Selecting a candidate by minimum direct gap from crystals that contain lead

This memo reports a search among 16 crystals that contain lead for one with a minimum direct gap of 1.378 eV, to within 0.090 eV. Candidates are calculated one after another with AM05 using Quantum ESPRESSO. Relaxation of the crystal structures had been carried out with PBE beforehand.

The mean atomic mass of every candidate is already known and is listed below.

| candidate | mean atomic mass (u) |
|---|---|
| TiSnPb2O6 (Pmm2) | 67.70 |
| Pb2TeSe (P4/mmm) | 155.24 |
| ZrTiPb2O6 (Pmm2) | 64.95 |
| HfPbO3 (P4mm) | 86.74 |
| Pb4TeSe2S (R3m) | 143.30 |
| Mg2ZnPbTe4 (R3m) | 103.95 |
| PbZrO3 (P4mm) | 69.28 |
| La2SnPbO6 (I4/m) | 69.97 |
| PbSb2O6 (P-31m) | 60.75 |
| HfTiPb2O6 (Pmm2) | 73.68 |
| CsPbI3 (cubic perovskite) | 144.16 |
| TiSnPb2O6 (P4/mmm) | 67.70 |
| PbSe (rock salt) | 143.09 |
| Pb4TeSe2S (Pm) | 143.30 |
| ScNbPb2O6 (Pmm2) | 64.83 |
| CsPbF3 (cubic perovskite) | 79.42 |

Earlier results for crystals that contain lead show that those with a higher mean atomic mass mostly have a smaller minimum direct gap. This guides the choice of candidates.

1. La2SnPbO6 was calculated first and gives 1.611 eV.
2. With the result too high, the search moves to CsPbF3, whose mean atomic mass is 79.42 u, a higher value. It yields 2.905 eV.
3. CsPbF3 goes against the rule of thumb, showing that mean atomic mass does not fully determine the result. Further candidates follow. Next, Pb4TeSe2S (Pm), picked for its higher mean atomic mass of 143.30 u because the last value was too high. It returns 1.090 eV.
4. From the last two results, a linear estimate calls for a mean atomic mass of roughly 133.16 u. Next is PbSe, with 143.09 u, returning 0.395 eV.
5. The result for PbSe moved away from the target, against the rule of thumb, so mean atomic mass is not all that counts. The search continues. With the result too low, the search moves to Mg2ZnPbTe4, whose mean atomic mass is 103.95 u, a lower value. It yields 1.381 eV.

The crystal meets the requirement, so no further candidates are checked. Total: five runs.